For ZnCu2SiS4 (Pmn2_1), the biaxial strain in the (001) plane is varied until the density is within 0.01 g/cm³ of 4.17 g/cm³. All runs use PBEsol in GPAW. Calculations are available only at -3.6, -2.4, -1.2 and 0 %.

At 0 %, the first calculation yields 4.10 g/cm³.
The current value is too low. Since stretching a crystal usually lowers its density, the next setting is -1.2 %, which gives 4.17 g/cm³.
That lies within the tolerance, so no further runs are made.